## Step by step: choosing the share of Se replaced by P for a wanted lattice parameter c in LuTlSe2 (R-3m)

Suppose we need the lattice parameter c of LuTlSe2 (R-3m) to be 22.992 Å, to within 0.050 Å. At which share of Se replaced by P does that happen? Calculations with r2SCAN in the unnamed code can tell us. Before you choose, check which settings are available. The calculations exist only for 0, 7.14, 12.5 and 25 %.

As a first run, we take 25 %. This gives 22.354 Å.
At this point the search has one direction open: the first run used an end setting and its value was too low. So 7.14 % is next, and it gives 22.963 Å.
Here the result matches the target of 22.992 Å within the tolerance, and the search ends.